## Finding the biaxial strain in the (001) plane that gives Mo4Se7S (Pm) a chosen mean nearest-neighbour distance

Calculations with r2SCAN+D3(BJ) in VASP 6.6.1 are used to find at which biaxial strain in the (001) plane the mean nearest-neighbour distance of Mo4Se7S (Pm) equals 2.498 Å, within 0.002 Å. Calculations are available only at -3, -1.5, 0, +1.5 and +3 %.

A first run at 0 % yields 2.494 Å. So far the value is too low. It is known that stretching a crystal usually moves its atoms apart, and this points to +1.5 % as the next setting. The calculation there gives 2.505 Å. Neither 0 % nor +1.5 % gives a result within the tolerance, even though they are neighbours and the target of 2.498 Å lies between their results. The closer one is 0 %, at 2.494 Å. A straight-line estimate puts the target at about +0.5 %.